Crystals of space group P6/mmm screened for a given maximum zone-centre phonon frequency without LO shift

The question was which of 12 crystals of space group P6/mmm would give a maximum zone-centre phonon frequency without LO shift of 342 cm⁻¹, with a tolerance of 20 cm⁻¹. Candidates were calculated one after the other with r2SCAN in the unnamed plane-wave code.

We started from the mean nearest-neighbour distance of the candidates, which earlier calculations had already provided, as given below.

```
candidate  mean nearest-neighbour distance (Å)
Cd2Bi                                     3.05
MgB2                                      2.01
ThCu2                                     2.70
LiPt5                                     2.71
LaZn2                                     2.85
ThPd2H2                                   1.98
FeSn                                      2.68
WS3                                       2.34
LaHg2                                     3.07
FeSb                                      2.71
LaPd2Si3                                  2.67
LiHgSi12                                  2.41
```

Previous results for crystals of space group P6/mmm pointed to a lower maximum zone-centre phonon frequency without LO shift in those with a larger mean nearest-neighbour distance, and this served as the guide for the search.

ThPd2H2 was taken first, and its maximum zone-centre phonon frequency without LO shift came out at 1286 cm⁻¹. Because the last result was too high, Cd2Bi, with a larger mean nearest-neighbour distance of 3.05 Å, was calculated next and gave 130 cm⁻¹. A linear estimate based on the last two results gave a mean nearest-neighbour distance of about 2.85 Å. LaZn2, with 2.85 Å, came nearest of the candidates left and gave 166 cm⁻¹. That was too low, so a crystal with a smaller mean nearest-neighbour distance came next: LaPd2Si3, whose mean nearest-neighbour distance was 2.67 Å. It gave 332 cm⁻¹. This was the crystal in question, found after four runs.